For Mo4Se7S (P3m1), I searched for the biaxial strain in the (0001) plane that sets its minimum direct gap to 1.80 eV, within 0.02 eV, using HSE06@PBE in GPAW 26.7.0. The atomic positions and cells had been relaxed with PBE+D3(BJ) before I ran these calculations. I could only run the calculations at -1.6, -0.8, 0, +0.8 and +1.6 %, so the answer has to come from those settings.

My first run, at 0 %, gives 1.59 eV. Too low, but a single run does not show which way the value moves. A second run at +1.6 % gives 1.40 eV. A straight line through the last two runs reaches the target at about -1.77 %. The nearest setting available is -1.6 %, and it gives 1.80 eV. That is close enough to the target of 1.80 eV, so the search ends after three runs.